For In3Cu4Sn (Pmm2), the share of Cu replaced by Ag is sought at which the volume per atom equals 21.099 Å³ to within 0.200 Å³. The calculations employ PBE and were run in VASP. The available settings are limited to 0, 25, 50, 75 and 100 %, and calculations at intermediate values are not possible.

The initial run was made at 25 % and produced 19.358 Å³.

This value is too low, and a single run does not show in which direction to proceed. A second run was therefore made at 75 %, giving 21.206 Å³.

This value agrees with the target of 21.099 Å³ within the tolerance, and the search ends here.

An interpolation between the runs indicates that a value of exactly 21.099 Å³ corresponds to roughly 72.1 %.